# Finding the biaxial strain in the (0001) plane that sets the band gap of Sc3GaIn3N7 (R3m)

For Sc3GaIn3N7 (R3m), the biaxial strain in the (0001) plane is varied until the band gap lies within 0.004 eV of 0.586 eV. The band gap at each setting is calculated with PBEsol in SIESTA. Runs are available only at 0, +0.75, +1.5 and +2.25 %.

The search starts at 0 %, where the value is 0.551 eV.

With the first run at an end of the range and its result too low, the remaining candidates lie on one side. +0.75 % is run next and gives 0.587 eV.

The search is complete after two runs, since this value is within the tolerance.